The task is to pick out, from 9 crystals of space group P-6m2, one that has a maximum zone-centre phonon frequency without LO shift of 1321 cm⁻¹ within 20 cm⁻¹. We calculate the maximum zone-centre phonon frequency without LO shift for a single candidate at a time with rVV10, run in VASP 6.6.1. Before we start, it helps to look at what earlier calculations tell us. The following table gives the bulk modulus for each candidate.

```
candidate  bulk modulus (GPa)
NbWTe4                  38.89
WMoSe4                  50.76
GaBP2                   50.35
B2PN                    88.18
NbWS4                   57.26
WMoS4                   59.70
WMo3S8                  59.26
GePbC2                  55.64
TaSbS4                  45.77
```

To choose among the candidates, we rely on earlier results for crystals of space group P-6m2. In those, a higher bulk modulus has mostly been accompanied by a higher maximum zone-centre phonon frequency without LO shift.

Our first choice is WMo3S8. Its maximum zone-centre phonon frequency without LO shift turns out to be 446 cm⁻¹. The result is too low. Following our rule, we turn to B2PN, which has a higher bulk modulus of 88.18 GPa, and obtain 1328 cm⁻¹. That is close enough to 1321 cm⁻¹, which makes this crystal the one we wanted. We needed two runs to find it.